Effect of biaxial strain in the (0001) plane on the mean nearest-neighbour distance of CdSnO3 (R32)

The question is which biaxial strain in the (0001) plane brings the mean nearest-neighbour distance of CdSnO3 (R32) to 2.086 Å, within 0.002 Å. It is answered with r2SCAN in the unnamed code. The data set covers -3, -1.5, 0, +1.5 and +3 % and no other settings.

The search begins at 0 %, with a result of 2.106 Å.

The value so far is too high. Since stretching a crystal usually moves its atoms apart, the next run uses -3 %. It gives 2.087 Å. This is within the tolerance. The search ends here.